The shear modulus of crystals of space group R-3c: finding a suitable crystal

Our task is to find, among 11 crystals of space group R-3c, a crystal whose shear modulus equals 104.0 GPa within 4.0 GPa. Calculations with PET-OMAD-S in UPET 0.3.1 are carried out for one candidate at a time. We begin from the values of mean nearest-neighbour distance found in earlier calculations, which are given for each candidate in the table.

| candidate | mean nearest-neighbour distance (Å) |
|---|---|
| GaBO3 | 1.50 |
| GaF3 | 1.90 |
| InF3 | 2.08 |
| AlF3 | 1.81 |
| AlBO3 | 1.49 |
| AlCl3 | 2.34 |
| Ga2O3 | 1.93 |
| Al2O3 | 1.86 |
| Rh2O3 | 2.02 |
| LuBSe3 | 2.11 |
| Ti2O3 | 2.00 |

For crystals of space group R-3c, earlier results indicate that the shear modulus is mostly lower where the mean nearest-neighbour distance is larger. The choice of candidate is guided accordingly.

1. The search starts at AlF3, whose calculated shear modulus is 57.8 GPa.
2. This is too low, so a crystal with a smaller mean nearest-neighbour distance is taken next: GaBO3, with a mean nearest-neighbour distance of 1.50 Å. It gives 104.5 GPa.

This crystal is therefore the one sought, and the search ends here.